## Search among crystals that contain sulfur for a target mean nearest-neighbour distance

Runs with PBEsol in VASP 6.6.1 are used to find a crystal with a mean nearest-neighbour distance of 2.500 Å, within 0.020 Å. There are 12 crystals that contain sulfur to choose from, and they are calculated one at a time.

Each candidate appears below with its known mean atomic mass.

| candidate | mean atomic mass (u) |
|---|---|
| VSnS4 (Cmmm) | 49.65 |
| Na7LiS4 (P-43m) | 24.68 |
| AuSbS2 (R3m) | 95.71 |
| Pb10TeSe5S4 (Amm2) | 136.13 |
| NiPbS2 (P-3m1) | 82.50 |
| BeSO4 (I-4) | 17.51 |
| Zn4TeSe2S (P3m1) | 72.39 |
| BaLaNi2S6 (Fm-3m) | 58.60 |
| Ba2LaAg5S6 (C2/m) | 81.81 |
| ZnSnSeS (P3m1) | 73.78 |
| GaIn3S4 (I422) | 67.80 |
| AlIn3S6 (R3) | 56.38 |

The choice of candidates is guided by earlier results. For crystals that contain sulfur, those with a higher mean atomic mass mostly have a larger mean nearest-neighbour distance.

Candidate 1 is Pb10TeSe5S4, with a mean nearest-neighbour distance of 2.967 Å. The result is too high. So the search turns to a lower mean atomic mass. The choice is AuSbS2, at 95.71 u. Its result is 2.546 Å. The last two results define a straight line. It reaches the target at a mean atomic mass of about 91.29 u. NiPbS2 is nearest among those left, at 82.50 u, and it gives 2.501 Å. The target of 2.500 Å is reached within the tolerance. This crystal is the answer, found after three runs.